# Search among crystals of space group P3m1 for a target longitudinal speed of sound

The aim is to find, among 13 crystals of space group P3m1, one with a longitudinal speed of sound of 5.16 km/s within 0.10 km/s. Candidates are calculated one at a time with PBEsol+D3 in SIESTA 5.4.2. The mean atomic mass is already known for each candidate and is listed below.

```
candidate   mean atomic mass (u)
Mg4TeS3                       40
AlInSbP                       74
Zn3Te2Se                      88
MgZnSe2                       62
GaAlN2                        31
MgCd3Se2S2                    73
Zn4TeS3                       61
CdHgSeS                      106
MgGeN2                        31
Al2SbAs                       63
AlInBiP                       95
Cd4TeS3                       84
GaAlSb2                       85
```

Earlier results for crystals of space group P3m1 show that those with a higher mean atomic mass mostly have a lower longitudinal speed of sound. This guides the choice of candidates. First, CdHgSeS is calculated, giving 3.62 km/s. This is too low, so a crystal with a lower mean atomic mass is taken next: Cd4TeS3, whose mean atomic mass is 84 u. It gives 3.93 km/s. Since the result is too low, Al2SbAs is chosen next for its lower mean atomic mass of 63 u. The result is 5.17 km/s. This crystal fulfils the requirement. No further candidates are examined.